## Locating a required surface energy among films with (10-10) faces

Among 16 films with (10-10) faces, a crystal with a surface energy of 0.5 J/m², within 0.1 J/m², is sought. Candidates are calculated one after another with PBEsol, using VASP. The mean nearest-neighbour distance of each candidate is known from earlier calculations and is listed below.

```
candidate,crystal structure,film,mean nearest-neighbour distance (Å)
TiCoSi(10-10),P-62m,15.5 Å,2.38
Na2MgSn(10-10),P6_3/mmc,13.0 Å,3.02
CsCdBr3(10-10),P6_3/mmc,6.6 Å,2.92
Pb6SeS5(10-10),P-3m1,3.6 Å,2.63
TaMoN2(10-10),P-3m1,7.5 Å,2.12
Ni3Mo2P(10-10),P6_3/mmc,8.1 Å,2.37
AlInAs2(10-10),P-3m1,10.0 Å,2.64
Tc(10-10),hcp,4.7 Å,2.58
Hf2TaC3(10-10),P-3m1,8.3 Å,2.14
ZrTi2N3(10-10),P-3m1,5.3 Å,1.95
Sc2InN3(10-10),P-3m1,11.1 Å,2.12
AuPt(10-10),R-3m,4.1 Å,2.69
ZrRuP(10-10),P-62m,5.6 Å,2.50
NiCuSb2(10-10),P-3m1,14.0 Å,2.53
NbN(10-10),NiAs type,10.3 Å,2.15
Ni(10-10),hcp,10.6 Å,2.41
```

Earlier results show a trend for films with (10-10) faces: those with a larger mean nearest-neighbour distance mostly have a lower surface energy. Candidates are chosen with this in mind.

The first calculation concerns TaMoN2(10-10). Its surface energy comes out at 2.4 J/m². The result lies above the target. Moving to a larger mean nearest-neighbour distance, the next candidate is Pb6SeS5(10-10) (2.63 Å), which gives 0.5 J/m². With this result inside the tolerance, the search identifies this crystal as the one sought.